### Matching a required volume per atom within a set of crystals of space group P31m

We now seek, among 15 crystals of space group P31m, a crystal with a volume per atom of 13.4 Å³, allowing 0.6 Å³. The volume per atom is obtained with MACE-MPA-0 in MACE 0.3.16 for one candidate after another. Before any calculation, we have the mean atomic mass of each candidate, as listed below.

| candidate | mean atomic mass (u) |
|---|---|
| Al6As3P2N | 38.6 |
| TiOsAs | 104.3 |
| Eu3Zn6As5P | 83.6 |
| YSc3Ga3In2As9 | 74.3 |
| Zr5Mn5Si6 | 56.2 |
| Al3Ga2InAs6 | 65.4 |
| YSc3Ga3In2Sb9 | 97.7 |
| YSc3Ga3In2P9 | 52.3 |
| Mg2Zn3CdO6 | 37.8 |
| Ga6Sb3As2P | 80.4 |
| Mg3Si2GeP3N3 | 28.1 |
| YSc3Ga3In2N9 | 43.8 |
| Zn2Be3CdTe3Se3 | 74.2 |
| Si5SnC6 | 27.6 |
| Cr3Ag2TeSe5S | 77.2 |

Earlier results for crystals of space group P31m show that those with a higher mean atomic mass mostly have a larger volume per atom. This guides the choice of the next candidate.

First we calculate TiOsAs, which gives 15.3 Å³. Too high. Following the rule of thumb, we choose YSc3Ga3In2Sb9, whose mean atomic mass of 97.7 u is lower, and find 26.5 Å³. Against expectation, YSc3Ga3In2Sb9 ends up further from the target. The mean atomic mass is a guide, not a law, and the search continues. To bring the value down, we move to a lower mean atomic mass and take Mg2Zn3CdO6, at 37.8 u. The calculation gives 13.0 Å³. Its result lies within the tolerance of the target, so this is the crystal sought, found after three runs.